**Matching a wanted mean nearest-neighbour distance within crystals of space group Cmcm that contain oxygen**

Task: among 12 crystals of space group Cmcm that contain oxygen, find one whose mean nearest-neighbour distance is 1.859 Å, within 0.030 Å. Candidates are computed one after another. We use r2SCAN in the unnamed code. For every candidate, the mean atomic mass is already known. It is listed below.

\begin{tabular}{lr}
\hline
candidate & mean atomic mass (u) \\
\hline
NiPbO2 & 74.47 \\
NaLiH4Cl2O2 & 13.69 \\
YBiSeO2 & 81.77 \\
La2PbO4 & 78.43 \\
MgGe2O5 & 31.20 \\
MoO3 & 35.99 \\
LiTaO3 & 47.18 \\
CaPdS2O & 45.32 \\
Zr3N2O3 & 43.71 \\
CaSeO4 & 30.51 \\
CrAg2O4 & 47.39 \\
Al2SiO5 & 20.26 \\
\hline
\end{tabular}

The choice rests on earlier results for crystals of space group Cmcm that contain oxygen. There, a higher mean atomic mass mostly comes with a larger mean nearest-neighbour distance.

The first candidate is NaLiH4Cl2O2. Its mean nearest-neighbour distance comes out as 1.464 Å.

This is too low. So a crystal with a higher mean atomic mass comes next. That is Zr3N2O3, with a mean atomic mass of 43.71 u. It gives 2.105 Å.

A straight line through the last two results puts the target at a mean atomic mass of about 32.19 u. Among those left, MgGe2O5 comes nearest, at 31.20 u. It gives 1.857 Å.

The result meets 1.859 Å. So this crystal is the answer.